## Search among zinc-doped crystals for a target maximum gap near the Fermi level

Which of 11 zinc-doped crystals has a maximum gap near the Fermi level of 0.4 eV, within 0.1 eV? The maximum gap near the Fermi level is calculated with PBE in VASP, one candidate at a time.

From earlier calculations, the distance to the site's neighbours is known for every candidate:

```
candidate  crystal structure                                                              defect  mean distance to neighbours (Å)
GaBP2                    R3m  Zn-doped, +1% biaxial strain in the (0001) plane, cell of 28 atoms                           2.2902
ScAlIn2O6                 R3                                          Zn-doped, cell of 40 atoms                           2.1004
ScAlGa2O6                 R3                                          Zn-doped, cell of 40 atoms                           2.0943
AlGa5N6                   R3                                          Zn-doped, cell of 24 atoms                           2.0369
Ga4InN5                  R3m                                          Zn-doped, cell of 30 atoms                           2.0572
LuAlO3                   R3m                                          Zn-doped, cell of 35 atoms                           2.1753
InBP2                  P-4m2                                          Zn-doped, cell of 32 atoms                           2.3688
AlBAs2                   R3m                                          Zn-doped, cell of 28 atoms                           2.4717
Al2SbAs                  R3m                                          Zn-doped, cell of 28 atoms                           2.5729
AlGaIn2P4                R3m                                          Zn-doped, cell of 32 atoms                           2.4184
Mg2Sn3O8              P6_3mc                                          Zn-doped, cell of 26 atoms                           2.0593
```

Earlier results for zinc-doped crystals show that those with a larger distance to the site's neighbours mostly have a smaller maximum gap near the Fermi level, and this guides the choice. The search begins with Zn-doped Mg2Sn3O8, which gives 1.8 eV. Since the result is too high, Zn-doped GaBP2 is chosen for its larger distance to the site's neighbours (2.2902 Å). It gives 0.6 eV. From a linear estimate through the last two results, the target lies near a distance to the site's neighbours of 2.3287 Å. The closest remaining candidate is Zn-doped InBP2, at 2.3688 Å, giving 0.4 eV. The search is complete, since this crystal's result is within the tolerance.